### The bulk modulus across crystals of the CsCl type: a search for a set value

This search looks for a crystal with a bulk modulus of 48.27 GPa, within 10.00 GPa, among 15 crystals of the CsCl type. Each candidate is calculated separately with MACE-MPA-0 as implemented in MACE 0.3.16.

Values of volume per atom for the candidates, as obtained in earlier calculations, are collected below.

```
candidate,volume per atom (Å³)
TaW,17.1
CoSi,10.4
MgSc,23.2
TiRu,14.6
LaZn,26.7
MgAu,18.0
FeSi,10.2
ZnCu,13.0
CaHg,27.5
AlFe,11.7
ScCu,17.3
SrHg,32.8
HfRu,17.1
ZrRu,17.6
RuSi,12.6
```

Among crystals of the CsCl type, a larger volume per atom has in earlier results mostly gone with a lower bulk modulus, and the choice is made accordingly.

1. The first calculation, for CoSi, gives 263.53 GPa.
2. As the result lies above the target, MgSc is chosen next for its larger volume per atom of 23.2 Å³. It yields 50.00 GPa.

With this result the target of 48.27 GPa is met within the tolerance, and the search among the crystals ends here.